# Films with (10-10) faces: looking for a suitable work function

To find a crystal with a work function of 4.392 eV (within 0.060 eV) among 10 films with (10-10) faces, I ran r2SCAN calculations in VASP, one candidate after another. For each candidate, the mean nearest-neighbour distance is known from earlier work, and I've listed it below.

\begin{tabular}{lrrr}
\hline
candidate & crystal structure & film & mean nearest-neighbour distance (Å) \\
\hline
Na3P(10-10) & P6\_3/mmc & 8.5 Å & 2.69 \\
VMoN2(10-10) & P-3m1 & 7.2 Å & 2.02 \\
Pd6Si2Ge(10-10) & P-62m & 22.7 Å & 2.43 \\
YGaPt(10-10) & P-62m & 6.3 Å & 2.70 \\
ZnGeN2(10-10) & R-3m & 5.1 Å & 1.92 \\
HfReSi(10-10) & P-62m & 12.0 Å & 2.56 \\
Sc2Al(10-10) & P6\_3/mmc & 4.2 Å & 2.85 \\
ZrOs2(10-10) & P6\_3/mmc & 13.4 Å & 2.65 \\
SrAg4Sb2(10-10) & R-3m & 6.8 Å & 2.84 \\
CoCuSn2(10-10) & P-3m1 & 13.8 Å & 2.52 \\
\hline
\end{tabular}

Among films with (10-10) faces, a larger mean nearest-neighbour distance usually goes with a smaller work function, at least in earlier results. That steered which candidates I picked.

First up was SrAg4Sb2(10-10), at 4.263 eV. With the result too low, I turned to YGaPt(10-10), which has a smaller mean nearest-neighbour distance (2.70 Å), and obtained 3.068 eV. YGaPt(10-10) went the wrong way, contrary to the rule of thumb, which shows that the mean nearest-neighbour distance is not the whole story. Since the result is below the target, I picked VMoN2(10-10), whose mean nearest-neighbour distance is smaller, at 2.02 Å. It came out at 4.434 eV. This crystal fits the target, so no further candidates needed checking.